The question is which of 11 crystals of space group C2 comes within 0.10 of a static permittivity of 7.15. Calculations with PBEsol in VASP check one candidate at a time. From earlier calculations, the candidates have the following minimum direct gaps:

| candidate | minimum direct gap (eV) |
|---|---|
| AlB2BiO6 | 4.4 |
| NaCuH2Se2 | 2.1 |
| Ti2GeO6 | 3.9 |
| Al2Au2SeS3 | 1.9 |
| SiGeSn2O8 | 2.6 |
| Na3LiAl4O8 | 3.8 |
| GeC3O8 | 4.2 |
| NaCuH2S2 | 2.7 |
| Li2Ga2TeSe3 | 2.0 |
| Si2CO6 | 6.3 |
| HfTiSe2S2 | 1.7 |

Among crystals of space group C2, earlier results show that a larger minimum direct gap mostly goes with a lower static permittivity. This guides the choice.

The search begins with Li2Ga2TeSe3, whose static permittivity is 9.24. The result exceeds the target. We move to a larger minimum direct gap and pick Na3LiAl4O8 (3.8 eV), which gives 6.78. Since the value is too low, we choose NaCuH2S2, whose minimum direct gap is smaller at 2.7 eV. Its result is 7.05. The value falls within the tolerance, which makes this the crystal the search looks for.